# Searching sulfur vacancies for a given defect formation energy

The task is to find, among 16 sulfur vacancies, one whose defect formation energy is 1.12 eV to within 0.10 eV. Each candidate is calculated separately with PET-OMat-S+D3(BJ) in UPET 0.3.1. Earlier calculations give the maximum shift of a host atom of each candidate, as listed in the table below.

```
candidate,crystal structure,defect,max. shift of a host atom (Å)
W2Se3S,C2/m,"S vacancy, cell of 23 atoms",0.1
ZrHfSeS3,P3m1,"S vacancy (site 2 of 3), cell of 23 atoms",0.1
NbS2Cl2,C2/m,"S vacancy (site 1 of 2), cell of 29 atoms",1.1
In4Se3S,P3m1,"S vacancy, cell of 31 atoms",0.3
GaTlSeS,P3m1,"S vacancy (next to 3 Tl), cell of 31 atoms",1.0
SnS2,CdI2 type,"S vacancy, −1.2% biaxial strain in the (0001) plane, cell of 26 atoms",0.8
ScTaS6,Pm,"S vacancy (site 6 of 6), cell of 31 atoms",0.1
W2Mo2Se3S5,P3m1,"S vacancy (site 5 of 5), cell of 35 atoms",0.0
PtSnS4,P-3m1,"S vacancy (next to 3 Pt), cell of 23 atoms",0.0
W4TeS7,P3m1,"S vacancy (site 7 of 7), cell of 35 atoms",0.1
HfSn3S8,Cm,"S vacancy (site 2 of 8), cell of 23 atoms",1.2
ZrSn2S6,C2/m,"S vacancy (next to 2 Sn and 1 Zr), cell of 26 atoms",0.5
MgZn3S4,P3m1,"S vacancy (site 1 of 4), cell of 31 atoms",0.5
HfS2,–,"S vacancy, sheet, cell of 35 atoms",0.4
KAuS,Cmcm,"S vacancy, cell of 23 atoms",0.3
Ga2TeS2,I4_1md,"S vacancy, cell of 29 atoms",1.0
```

For sulfur vacancies, earlier results show that maximum shift of a host atom and defect formation energy mostly move in opposite directions: a larger maximum shift of a host atom usually means a lower defect formation energy. The choice follows from this.

First, the S vacancy in W2Se3S is calculated. The result is 3.87 eV.

Too high. A larger maximum shift of a host atom should help, so the next candidate is the S vacancy in NbS2Cl2, with a maximum shift of a host atom of 1.1 Å. It gives 1.18 eV.

The search is therefore complete after two runs, and this crystal is the answer.